Which of 12 crystals of two elements has a volume per atom of 21.0 Å³, within 0.7 Å³? We calculate the volume per atom for one candidate at a time, with LDA in the unnamed plane-wave code.

For all candidates the mean atomic mass is known in advance. Here it is:

```
candidate,mean atomic mass (u)
In3Sb (Cu3Au type),117
V3Pt (Cu3Au type),87
SiO2 (P4_2/mnm),20
LaSb (rock salt),130
ZrH3 (Cu3Au type),24
TiNi (P4/mmm),53
NiHg4 (Im-3m),172
NbIr (P4/mmm),143
Sb2S3 (Pnma),68
LaSi2 (I4_1/amd),65
TiO2 (I4_1/amd),27
NiPt (P4/mmm),127
```

Earlier data on crystals of two elements show a trend. Those with a higher mean atomic mass mostly also have a larger volume per atom. We let this trend guide the search.

The search begins with V3Pt, at a volume per atom of 13.2 Å³. We need a higher value, so we move to a higher mean atomic mass. NbIr has 143 u and gives 15.3 Å³. Below the target. Next comes NiHg4, with a higher mean atomic mass of 172 u. It gives 20.9 Å³. So this crystal is the one we want. The search ends.